## Selection among crystals that contain potassium by formation energy

Candidates: 13 crystals that contain potassium. The formation energy of each is calculated in turn with PBE+U in VASP until one reaches -1.188 eV/atom within 0.080 eV/atom. Each candidate's mean atomic mass is available in advance, as listed:

```
candidate              mean atomic mass (u)
KNa3GdPb6 (P6_3/mmc)                 137.14
K4CoGe2O7 (P-1)                       33.76
K3CrF6 (Fm-3m)                        28.33
Cs2KMn2O4 (Cmcm)                      53.20
KNaNiF4 (P4/mmm)                      28.11
KCrAsO4 (Pna2_1)                      32.86
K2MnCr2O7 (P2_1)                      29.09
KCr2Ir2O8 (C2/m)                      50.42
KVSn3O8 (Cm)                          44.17
KGdPdO3 (C2/m)                        58.46
KTlCoO2 (C2/c)                        66.88
K2MnNiO3 (P2_12_12_1)                 34.26
CsK2VF7 (P4/mbm)                      35.91
```

Guide for crystals that contain potassium: a higher mean atomic mass mostly means a higher formation energy, according to earlier results.

KVSn3O8 is calculated first. Its formation energy is -2.193 eV/atom. The result is below the target, so the next candidate has a higher mean atomic mass: KTlCoO2, at 66.88 u. It gives -1.175 eV/atom. This crystal meets the target of -1.188 eV/atom within tolerance. The search ends after two runs.